### Screening sheets that contain zirconium by minimum direct gap

Here the search runs over 10 sheets that contain zirconium. The aim is a minimum direct gap of 1.47 eV, within 0.03 eV, and each candidate is calculated separately with r2SCAN+D3(BJ) in VASP. For each candidate, the mean nearest-neighbour distance is already known from previous calculations, and the table below gathers them.

```
candidate             form  mean nearest-neighbour distance (Å)
ZrHfS4        single layer                                2.545
ZrHfSe2S2         2 layers                                2.583
Zr2Se3S           3 layers                                2.625
ZrSn2S6           2 layers                                2.560
ZrHf2TiBr4N4      2 layers                                2.269
ZrHfSe3S          3 layers                                2.608
ZrSeS             3 layers                                2.606
ZrHfTiS6          2 layers                                2.466
ZrPt2Te3Se3   single layer                                2.592
ZrHf2Se6      single layer                                2.668
```

Earlier results for sheets that contain zirconium show that those with a larger mean nearest-neighbour distance mostly have a smaller minimum direct gap. This guides the choice of the next candidate.

The search starts with ZrHfTiS6. Its minimum direct gap is 1.40 eV.

The result lies below the target. We therefore turn to a crystal with a smaller mean nearest-neighbour distance, namely ZrHf2TiBr4N4 (2.269 Å), and obtain 1.49 eV.

This crystal is therefore the one we were looking for.